## A target ionisation energy among films that contain yttrium

Which of 8 films that contain yttrium has an ionisation energy of 4.7 eV, within 0.1 eV? To find out, we run PBEsol calculations in VASP, one candidate per run. Here is the band gap for every candidate, taken from earlier calculations:

```
candidate      crystal structure                    film  band gap (eV)
YH2Cl(11-20)              P6/mmm                  11.4 Å           1.03
YPO4(100)                      –  10 Å, O at the surface           4.99
LaLuY2O6(010)                 Cm                   5.5 Å           2.46
Y2AlGaN4(010)                 Cm                   8.7 Å           1.44
YGaO3(001)                  C2/m                  18.1 Å           1.64
BaY2NiO5(100)               Immm                   3.7 Å           0.98
YScO3(11-20)                 R3c                   5.5 Å           3.45
YCuSO(11-20)                 R3m                   9.5 Å           1.62
```

Earlier results for films that contain yttrium show that those with a larger band gap mostly have a higher ionisation energy, so we use that to choose.

The search opens with BaY2NiO5(100), with an ionisation energy of 3.6 eV. This undershoots. The search turns to YGaO3(001), whose band gap is larger at 1.64 eV. The result is 6.7 eV. If the change between the last two results were linear, the target would sit at a band gap of about 1.21 eV. Among those left, YH2Cl(11-20) is closest at 1.03 eV. It gives 4.7 eV. Here we have it: this crystal is the one we wanted.